The task is to find the strain along [0001] under uniaxial stress at which SiSnC2 (P6_3mc) has a maximum zone-centre phonon frequency without LO shift of 869 cm⁻¹, within 1 cm⁻¹. The runs use PBE in VASP 6.6.1. Only the following settings are available: -1.5, -1, -0.5 and 0 %.

Start at -0.5 %. Result: 862 cm⁻¹. This is too low. One run does not show the direction. A second run at -1.5 % gives 876 cm⁻¹.

Draw a straight line through the last two results. It meets the target at roughly -1.00 %. Next run: -1 %, giving 869 cm⁻¹. The target was 869 cm⁻¹. This result is within the tolerance, so the search ends.

For reference, all runs are shown below in order of execution.

| strain (%) | max. phonon at Γ, no LO shift (cm⁻¹) |
|---|---|
| -0.5 | 862 |
| -1.5 | 876 |
| -1 | 869 |